Calculations with HSE06@PBE in GPAW are made, candidate by candidate, to find which of 14 films with (110) faces reaches an electron affinity of 0.817 eV within 0.100 eV. The calculations were performed on structures relaxed in advance with PBEsol.

Earlier calculations give the band gap of every candidate, as listed in the following table.

| candidate | crystal structure | film | band gap (eV) |
|---|---|---|---|
| MgZnO2(110) | P4/mmm | 4.2 Å | 2.92 |
| BaO(110) | rock salt | 11.7 Å | 2.83 |
| KNaCl2(110) | – | 9 Å, Na at the surface | 5.44 |
| HfSiO4(110) | F-43m | 5.8 Å | 2.70 |
| Ca3BN3(110) | P4/mmm | 10.0 Å | 1.73 |
| ZrO2(110) | I4_1/amd | 8.5 Å | 5.61 |
| Na2PS3(110) | C2/m | 5.6 Å | 4.08 |
| BP(110) | zinc blende | 8.0 Å | 1.37 |
| Hg5Te2S3(110) | – | 10 Å, Te at the surface | 0.86 |
| GaAlP2(110) | I-42d | 7.7 Å | 2.01 |
| CsCl(110) | CsCl type | 5.7 Å | 5.60 |
| Zn3TeSe2(110) | – | 12 Å, Te at the surface | 2.27 |
| Rb4HCl3(110) | P4/mmm | 6.5 Å | 3.88 |
| SiC(110) | zinc blende | 9.2 Å, H-capped | 2.98 |

Earlier results for films with (110) faces show that those with a larger band gap mostly have a smaller electron affinity. For films with (110) faces, this is used to guide the choice.

Calculation of the first candidate, BP(110), yields 4.749 eV.

With the result too high, CsCl(110) is calculated next, as its band gap of 5.60 eV is larger. The value obtained is 0.864 eV.

This is the crystal that was looked for. The search is concluded after two runs.